# Search among crystals of space group C2 that contain oxygen for a given band gap

This search looks for a band gap of 3.66 eV, within 0.10 eV, among 10 crystals of space group C2 that contain oxygen. Each candidate is calculated in turn, using PBE+D3(BJ) in CP2K. Structure relaxation was done with PBEsol prior to the calculations listed here.

The table lists the mean atomic mass of each candidate. These values are already known.

```
candidate     mean atomic mass (u)
Si3GeO8                       23.7
SiGeO4                        27.5
Cs2Ag2SiGeO6                  56.5
Si3SnO8                       27.6
Mg2ZnCdO4                     36.3
SnSiO4                        35.1
MgZn5O6                       37.3
Si6GeSnO16                    25.7
Rb2Ag2SiGeO6                  48.6
K2Ag2SiGeO6                   40.9
```

In earlier results for crystals of space group C2 that contain oxygen, the mean atomic mass and the band gap mostly move in opposite directions. A higher mean atomic mass points to a smaller band gap. This guides the search.

The first candidate is K2Ag2SiGeO6. Its band gap comes out as 1.34 eV. Below the target, so we move to a lower mean atomic mass. Si3GeO8 has 23.7 u and gives 4.76 eV. Linear estimate: a mean atomic mass of about 29.2 u. Nearest remaining candidate: Si3SnO8 (27.6 u). Result: 3.61 eV. Si3SnO8 gives 3.61 eV and meets the target. It took three runs in all.